This workflow searches 9 crystals of space group P4/mmm that contain nitrogen for a Fermi velocity of 5.154 ×10⁵ m/s, accepting results within 0.200 ×10⁵ m/s. Each candidate is calculated in turn with LDA in GPAW 26.7.0. The geometries used here were obtained from an earlier relaxation with PBE.

The table below gives the known mean atomic mass of every candidate.

```
candidate  mean atomic mass (u)
ZrHfN2                     74.4
Ti2PN                      35.2
HfNbN2                     74.9
ZrTiN2                     41.8
HfTiN2                     63.6
CrMoN2                     44.0
HfCrN2                     64.6
ZrCrN2                     42.8
TiCrN2                     32.0
```

Earlier results for crystals of space group P4/mmm that contain nitrogen show that those with a higher mean atomic mass mostly have a higher Fermi velocity, and this guides the choice of the next candidate.

The calculation for HfNbN2, the first candidate, yields a Fermi velocity of 8.384 ×10⁵ m/s. As the value exceeds the target, a crystal with a lower mean atomic mass is chosen next. This is ZrCrN2, at 42.8 u, and the result is 5.339 ×10⁵ m/s. This is the crystal the search was looking for, so it ends here.